## The transverse strain of RhSn (P2_13) versus the strain along [110] under uniaxial stress, and where it meets the target

Here the goal is a transverse strain of 0.36 % for RhSn (P2_13), within 0.03 %, and the setting to vary is strain along [110] under uniaxial stress. All runs use r2SCAN in VASP. The available runs are at -1, -0.5, +0.5 and +1 %, and computing at any other setting was not possible.

I began at +1 % and got -0.32 %. The value so far is too low. Since a crystal that is stretched in one direction usually shrinks across it, the next setting to try is +0.5 %, which gave -0.16 %. Linearly, the last two runs point to about -1.12 %. I used -1 %, the nearest setting, and got 0.34 %. That matches 0.36 % within tolerance, so the search is done.